For Al3B5N8 (Pmm2), the pressure is varied until the volume per atom is within 0.07 Å³ of 10.19 Å³. The runs use rev-vdW-DF2 in VASP. The available settings are limited to 0, 2, 4 and 8 GPa.

The initial run is at 0 GPa. It gives 10.73 Å³. The last result is too high. Given that pressure lowers the volume per atom, the search moves to 4 GPa. This setting yields 9.83 Å³. Fitting a straight line to the last two results puts the target near 2.4 GPa. The run is made at 2 GPa, the nearest available setting, giving 10.19 Å³. With this result the target of 10.19 Å³ is met within the tolerance, after three runs in total.